**MgZn3O4 (Pm): pressure needed for a given lattice parameter a**

The pressure is sought at which the lattice parameter a of MgZn3O4 (Pm) comes to 5.1816 Å, to within 0.0050 Å. Runs use PBE with VASP 6.6.1. Calculations are available only at 0, 2, 4, 6 and 8 GPa.

Starting at 0 GPa, the run gives 5.2685 Å.

The current result is too high, and pressure usually shortens the lattice parameters. The search therefore moves to 2 GPa. This gives 5.2390 Å.

Drawing a straight line through the last two runs puts the target near 5.9 GPa. The closest available setting is 6 GPa, which gives 5.1849 Å.

This is within the tolerance of the target, and the search ends after three runs.